This section searches 11 crystals that contain chromium for one whose maximum atomic spin moment is 2.41 μB, within 0.05 μB. Each candidate is calculated separately with PBEsol in VASP 6.6.1. The candidates and their volumes per atom, taken from earlier calculations, are as follows.

```
candidate,volume per atom (Å³)
MnCrInCu (P4mm),15.0
Cs2CrCl4 (I4/mmm),29.8
TiCrWN3 (P-3m1),9.3
KCrSb2S7 (C2),27.5
CrHSe2 (Cmcm),18.1
NbCrWN3 (R32),9.7
ZrCrAgS4 (P2/m),19.4
NbCrMoN3 (Imm2),9.7
K2CrAgBr6 (Fm-3m),28.6
CrPt5 (Cmmm),14.6
NbCrO4 (Cmcm),12.4
```

Earlier results for crystals that contain chromium show that a larger volume per atom mostly goes with a larger maximum atomic spin moment. This tendency guided the choice of candidates.

1. The search begins with TiCrWN3, which gives 2.01 μB.
2. To raise the result, a candidate with a larger volume per atom is selected: CrPt5 (14.6 Å³), giving 2.44 μB.

As the result lies within the tolerance, the search ended with this crystal.